### Targeting a prescribed lattice parameter c of Cs2SnPbBr3Cl3 (Pm) via the pressure

For Cs2SnPbBr3Cl3 (Pm), the pressure required for a lattice parameter c of 6.96 Å within 0.05 Å is located by successive SevenNet-l3i5+D3(BJ) runs in SevenNet 0.13.0. Calculations are available only at the following settings: 0, 1.5, 3 and 4.5 GPa.

An initial run at 0 GPa gives 7.85 Å. The result so far is too high. Given that pressure usually shortens the lattice parameters, 3 GPa is chosen next and yields 7.37 Å.

Taking the last two results as linear gives about 5.6 GPa for the target. The nearest available setting is 4.5 GPa, with 6.93 Å. This agrees with the target within the tolerance. The search ends after three runs.

All runs described above are listed below in the order performed.

\begin{tabular}{lr}
\hline
pressure (GPa) & c (Å) \\
\hline
0 & 7.85 \\
3 & 7.37 \\
4.5 & 6.93 \\
\hline
\end{tabular}